### A crystal with a chosen electron affinity among films with (010) faces

Among 13 films with (010) faces, we search for an electron affinity of 4.326 eV, with a tolerance of 0.090 eV. The electron affinity is calculated for one candidate after another, with PBEsol in the unnamed code.

Below is the band gap of each candidate. These numbers are from earlier calculations.

\begin{tabular}{lrrr}
\hline
candidate & crystal structure & film & band gap (eV) \\
\hline
RbTlTe(010) & Pnma & 7.7 Å & 1.07 \\
InBiS2(010) & P2\_1/m & 11.1 Å & 0.31 \\
MgHgS2(010) & Cm & 8.2 Å & 1.80 \\
TaAlO4(010) & Pbcn & 5.6 Å & 4.47 \\
Hg3SeS2(010) & Cm & 6.3 Å & 0.82 \\
KCSN(010) & Pbcm & 9.9 Å & 4.16 \\
Ga5InP6(010) & Cm & 5.8 Å & 0.31 \\
Ga2HgSe2(010) & C2/m & 9.3 Å & 0.83 \\
CaAgSb(010) & Pnma & 6.8 Å & 0.38 \\
GaIn4Sb3As2(010) & Cm & 6.7 Å & 0.16 \\
In2O3(010) & Pbcn & 5.5 Å & 0.71 \\
CdSbS2Br(010) & C2/m & 7.8 Å & 1.83 \\
NbVO5(010) & Cm & 5.5 Å & 1.75 \\
\hline
\end{tabular}

Earlier results for films with (010) faces show a trend. Those with a larger band gap mostly have a smaller electron affinity. I used this to choose the next candidate. Our first candidate is NbVO5(010), with a calculated electron affinity of 4.789 eV. Since the result is too high, we look for a larger band gap. CdSbS2Br(010) has 1.83 eV. Its result is 4.287 eV. The target is met by CdSbS2Br(010), at 4.287 eV. In total we made two runs.